## Locating a crystal with a specified Young's modulus among crystals of space group P1

The aim is to find, among 12 crystals of space group P1, one with a Young's modulus of 142.9 GPa within 7.0 GPa. Candidates are calculated one by one using MACE-MPA-0 in MACE 0.3.16. The candidates and their volume per atom, as found in earlier calculations, are as follows.

| candidate | volume per atom (Å³) |
|---|---|
| Cd2Pb2Te2SeS | 30.435 |
| Y2TaNbO8 | 12.401 |
| Al2Ga4As3P3 | 22.245 |
| Al5Ga3C2O8 | 13.108 |
| Zn4Si2GeSnN8 | 11.743 |
| Ti3GeN4O2 | 16.250 |
| SiGe3Sn4N8 | 16.516 |
| ScAlGa2In4O12 | 12.633 |
| Si2As3PO14 | 10.901 |
| HfSnSe2S2 | 22.511 |
| ZnBe10CdO12 | 8.179 |
| Ga5SbAs2N2 | 19.147 |

The choice of candidate is guided by earlier results for crystals of space group P1: in these, the volume per atom and Young's modulus mostly move in opposite directions, so a larger volume per atom points to a lower Young's modulus.

The first candidate is Ga5SbAs2N2, with a calculated Young's modulus of 74.8 GPa.

The last result is short of the target, so the search moves to Al5Ga3C2O8, which has a smaller volume per atom (13.108 Å³). It returns 139.3 GPa.

This crystal meets the target of 142.9 GPa, which concludes the search after two runs.